Target: volume per atom of 19.684 Å³, tolerance 0.700 Å³, among 11 crystals of space group P-42m. Volume per atom is computed per candidate, using PET-OMat-S in UPET. The table lists the known mean atomic mass of each candidate.

| candidate | mean atomic mass (u) |
|---|---|
| Zn2CdHgSe4 | 95 |
| Zn3Sn3As4 | 85 |
| LiCuS | 34 |
| Zn3Al5Au4 | 93 |
| ScAl2BN4 | 21 |
| Mn4H5 | 25 |
| ScGaB2N4 | 24 |
| NaLi2TiCuSe4 | 52 |
| LiMgPdSn | 64 |
| Ga2Au4Sn4BiSb | 144 |
| Mn3ZnF8 | 32 |

Earlier results on crystals of space group P-42m show a trend: where mean atomic mass is higher, volume per atom is mostly larger. Candidates are chosen with this in mind.

Starting point LiCuS, result 14.387 Å³. Result too low. Next candidate LiMgPdSn, mean atomic mass 64 u, higher than before. Result 17.476 Å³. The last two points, joined by a straight line, reach the target at mean atomic mass ≈ 85 u. Next Zn3Sn3As4 (85 u): 26.387 Å³. Search closed without a match. From the results so far and the selection rule, the wanted crystal should have a mean atomic mass between 64 u and 85 u, but none of the untried candidates falls in that range. Closest result: 17.476 Å³ for LiMgPdSn.